This entry determines the biaxial strain in the (0001) plane at which the density of Al5InN6 (P3m1) reaches 4.30 g/cm³, within 0.01 g/cm³, using PET-MAD-S 1.6 calculations in UPET 0.3.1. Runs exist for -3, -2, -1 and 0 % only.

The first run, at 0 %, gives 4.11 g/cm³. So far the result is too low, and stretching a crystal usually lowers its density. The search therefore moves to -1 %, which gives 4.17 g/cm³.

Drawing a straight line through the two latest results puts the target near -3.2 %. At -3 %, the nearest setting, the result is 4.30 g/cm³. The search is complete after three runs, since the result lies within the tolerance.